The task is to find the pressure at which HgSe (zinc blende) has a volume per atom of 30.0 Å³, to within 0.2 Å³, using calculations with PBEsol in the unnamed plane-wave code. For this task, the runs have been set up at -2, 0, 0.9, 4.5 and 9 GPa and at no other settings.

A first run at 0 GPa gives a value of 28.8 Å³. Our current result is too low, and we know that pressure lowers the volume per atom. This tells us which side of the range to search, and the next run, with −2 GPa, gives 30.1 Å³. The result is within the accepted tolerance, so we can stop. An interpolation between the runs places the exact value of 30.0 Å³ at about −1.846 GPa.